At which strain along [001] under uniaxial stress does the volume per atom of C (diamond) reach 5.51 Å³, within 0.01 Å³? Calculations with GFN1-xTB in tblite are used to find out. The accessible settings are limited to -3, -2, -1 and 0 %.

Run one is made at 0 % and gives 5.57 Å³.

The value so far is too high. Since stretching a crystal usually gives it more volume, the next setting is -1 %. It gives 5.53 Å³.

The value moved toward the target without reaching it, so the search continues to -2 %. There the result is 5.50 Å³.

This meets the tolerance. The search is complete.

For exactly 5.51 Å³, interpolation between the runs suggests a setting of about -1.67 %.